At which biaxial strain in the (001) plane does the volume per atom of ZnGaInTe4 (I-4) reach 31.04 Å³, within 0.20 Å³? Calculations with r2SCAN in VASP answer this. Runs are possible only at -3, -1.5, 0, +1.5 and +3 %.

The first run, at -1.5 %, gives 31.63 Å³.

The value so far is too high. We know that stretching a crystal usually gives it more volume. This points to -3 % as the next setting. It gives 30.95 Å³.

This falls within the tolerance of the target value, 31.04 Å³. The search ends after two runs.

Between the runs, the interpolated setting for exactly 31.04 Å³ is about -2.80 %.